Objective: find the biaxial strain in the (001) plane at which the volume per atom of MgCr2O4 (I4_1/amd) reaches 10.515 Å³ within 0.008 Å³. Each run is an r2SCAN calculation in VASP 6.6.1. Runs are available only at the following settings: 0, +1, +2 and +3 %.

At 0 %, the calculated value is 10.355 Å³. The current result is too low. It is known that stretching a crystal usually gives it more volume. Accordingly, +1 % is chosen next. Result: 10.424 Å³. A straight line through the two most recent results crosses the target at approximately +2.3 %. Calculated at +2 %: 10.479 Å³. Assuming a linear dependence between the last two runs gives +2.7 %. The closest setting available, +3 %, yields 10.520 Å³. This is within the tolerance, and the search ends.